Using PBEsol in Quantum ESPRESSO 7.5, we look for a crystal with a density of states near the Fermi level of 0.193 states/eV per atom, within 0.030 states/eV per atom, among 9 crystals of space group P4/mmm. The candidates are calculated one by one. From earlier calculations we already know the mean nearest-neighbour distance of every candidate. Here they are:

| candidate | mean nearest-neighbour distance (Å) |
|---|---|
| TaRu3W4 | 2.704 |
| MnFe2Co | 2.412 |
| Zn2AgH3O | 1.979 |
| Co6WMo | 2.500 |
| Ti2MnCo | 2.527 |
| ScP2S4Br | 2.377 |
| HfGeN2 | 2.226 |
| NiCu2Hg | 2.626 |
| Sr2TiNbO6 | 2.122 |

We pick candidates with one trend in mind. In earlier results for crystals of space group P4/mmm, a larger mean nearest-neighbour distance mostly came with a higher density of states near the Fermi level. First we calculate Zn2AgH3O and obtain 0.114 states/eV per atom. That is too low, so the next candidate should have a larger mean nearest-neighbour distance: Sr2TiNbO6, with 2.122 Å. It gives 0.190 states/eV per atom. This is within the tolerance, so this crystal is the one we were looking for.